# A wanted effective hole mass among crystals of space group Cm

Among 12 crystals of space group Cm, I want one whose effective hole mass is 0.302 mₑ, within 0.050 mₑ. I run PBE in GPAW, one candidate after another. I relaxed all crystal structures with PBEsol before these calculations. Earlier calculations give the minimum direct gap of each candidate:

| candidate | minimum direct gap (eV) |
|---|---|
| Al3Ga2InP6 | 1.73 |
| AlGaInAs3 | 0.62 |
| Ga5InAs2P4 | 0.88 |
| AlGaInSb3 | 0.35 |
| Ga6SbAs2P3 | 0.36 |
| AlGaIn4P6 | 1.06 |
| ZnCd3HgSe5 | 0.32 |
| Al2In3SbAs4 | 0.34 |
| AlGaInP3 | 1.70 |
| K4AgAuSbAs | 1.20 |
| AlGa2AsP2 | 1.69 |
| ScAl3O6 | 4.44 |

Among crystals of space group Cm, a larger minimum direct gap has mostly gone with a larger effective hole mass in earlier results. This guides my choice.

The first calculation, for AlGa2AsP2, gives 0.224 mₑ. Below target. The next choice is Al3Ga2InP6, with a larger minimum direct gap of 1.73 eV, giving 0.279 mₑ. This crystal meets the target. Done after two runs.